## Looking through crystals of space group R3m for a set value of formation energy

This search goes through 13 crystals of space group R3m one at a time, calculating the formation energy with r2SCAN+D4 in the unnamed code, until one reaches −0.3717 eV/atom within 0.0200 eV/atom.

For each candidate, the volume per atom from previous calculations is listed below.

| candidate | volume per atom (Å³) |
|---|---|
| Al4SbAs2P | 23.6 |
| Al5As2P3 | 21.3 |
| Ga4CdBi4S | 30.3 |
| Bi5Sb3 | 34.2 |
| AgBiSbI | 31.5 |
| Cu3AsSeS3 | 18.7 |
| Sb2TeSeS | 28.1 |
| Zn2Cd2SeS3 | 22.9 |
| SiC | 10.3 |
| In5As2P3 | 26.6 |
| Bi2TeSeS | 30.1 |
| Ga2In5Sb7 | 33.0 |
| GaSe | 24.7 |

Earlier results for crystals of space group R3m show that those with a larger volume per atom mostly have a higher formation energy, which guides the choice here.

The first candidate is GaSe, and its formation energy comes out as −0.6819 eV/atom. That is too low, so a crystal with a larger volume per atom is next: Ga2In5Sb7, whose volume per atom is 33.0 Å³. It gives −0.1993 eV/atom. The last two results, joined by a straight line, point to a volume per atom of about 30.0 Å³. Running Bi2TeSeS (30.1 Å³), the nearest remaining, gives −0.3494 eV/atom. Too high. Moving to a smaller volume per atom, we try Sb2TeSeS (28.1 Å³), which gives −0.1881 eV/atom. The result for Sb2TeSeS moved away from the target, against the rule of thumb, so volume per atom is not all that counts. The search goes on. Since that is too high, In5As2P3 is run next for its smaller volume per atom (26.6 Å³). It gives −0.3663 eV/atom. That matches the target of −0.3717 eV/atom. Search closed after five runs.